**Searching crystals that contain gallium for a chosen minimum direct gap**

Using HSE06 in the unnamed plane-wave code, we calculate the minimum direct gap of 17 crystals that contain gallium one at a time until one reaches 1.1 eV, within 0.2 eV. The geometries were taken from an earlier relaxation with PBEsol. We start from the mean atomic mass of the candidates, which is known and listed here.

| candidate | mean atomic mass (u) |
|---|---|
| Y3Sc4GaN8 (Pmmm) | 39.3 |
| AlGa2InAsP3 (Cm) | 56.1 |
| Sc2GaN3 (P-3m1) | 33.6 |
| GaAlAs2 (R3m) | 61.6 |
| Al4GaSb5 (R3m) | 78.6 |
| GaInSbAs (R3m) | 95.3 |
| Sc6GaN7 (C2/m) | 31.3 |
| HfGaP2F (P-6m2) | 65.8 |
| GaIn4As5 (R3m) | 90.4 |
| Al4GaAs5 (R3m) | 55.2 |
| Al2GaInO6 (Cm) | 33.5 |
| Sc5GaN6 (C2/m) | 31.5 |
| AlGaIn2N4 (P2_1) | 47.8 |
| AlGa2InO6 (Cm) | 37.7 |
| Li2GaInO4 (C2/m) | 32.8 |
| Sc4GaN5 (I4/m) | 32.0 |
| MnGa2O4 (spinel) | 36.9 |

Within crystals that contain gallium, earlier results link a higher mean atomic mass to a smaller minimum direct gap in most cases, which offers a guide for the search.

The search starts with Sc6GaN7, whose minimum direct gap is found to be 1.9 eV. Being above the target, this result leads us to Y3Sc4GaN8, which has a higher mean atomic mass of 39.3 u. The calculation returns 1.1 eV. This crystal is therefore the one being looked for, and the search stops.